Progress on finding the strain along [001] under uniaxial stress that gives Zr3HfO8 (P-4m2) the wanted density

Using PBE in GPAW, we searched for the strain along [001] under uniaxial stress that brings the density of Zr3HfO8 (P-4m2) to 7.17 g/cm³, with a tolerance of 0.01 g/cm³. Only the settings -2.4, -1.6, -0.8 and 0 % were available for runs, and no values between them have been computed.

Our starting point was 0 %, where the calculation gave 7.03 g/cm³. Since stretching a crystal usually lowers its density, and the value found so far was too low, the search shifted to −0.8 %, where the result was 7.08 g/cm³. Following a straight line through the previous two results, we expected to meet the target at about −2.24 %. The closest available setting, −2.4 %, gave 7.17 g/cm³. This lies within the tolerance, so the search ended here after three runs.